The question is which of 11 crystals that contain chromium has a maximum zone-centre phonon frequency without LO shift of 258.7 cm⁻¹, within 20.0 cm⁻¹. To answer it, the maximum zone-centre phonon frequency without LO shift is calculated with SevenNet-l3i5 in SevenNet, one candidate after the other. The table lists the bulk modulus of each candidate, taken from earlier calculations.

| candidate | structure | bulk modulus (GPa) |
|---|---|---|
| CrMo3N4 | P-3m1 | 347.1 |
| CrFeB2 | I4_1md | 256.4 |
| ZnCr4GeC2 | P-6m2 | 150.1 |
| HfCr2CN2 | I4/mmm | 274.1 |
| CrMoN2 | Cm | 297.7 |
| Ba2TiCrO6 | P4/mmm | 151.8 |
| ZrCrAgSe4 | P2/m | 44.7 |
| Cr3NiAs4 | P-3m1 | 108.4 |
| CrW3B8 | P3m1 | 322.6 |
| NbCrC | P3m1 | 211.2 |
| CrPd3Rh5 | Imm2 | 208.8 |

Earlier results indicate that, for crystals that contain chromium, the maximum zone-centre phonon frequency without LO shift is mostly higher where the bulk modulus is higher. The choice of candidates follows this pattern.

1. We start with CrMoN2, which gives 699.2 cm⁻¹.
2. Too high. A lower bulk modulus should help, so Cr3NiAs4 (108.4 GPa) comes next and yields 243.7 cm⁻¹.

The result is close enough to 258.7 cm⁻¹, so this crystal is the one the search was looking for.